For MgTe (wurtzite), the question is which thickness of a film with (11-20) faces brings the electron affinity to 2.967 eV, within 0.010 eV. This is answered by calculations with HSE06 in VASP 6.6.1. The calculations start from structures that had been relaxed with PBEsol. Runs are limited to 6.8, 11.4, 16 and 20.5 Å, and no intermediate settings are available.

Starting at 20.5 Å, we obtain 3.051 eV.

At the extreme setting used first, the value was too high. Settings on one side are therefore the only ones left, and 11.4 Å was tried next. It gave 2.966 eV. The result is within the tolerance of the target value, so no further runs are needed.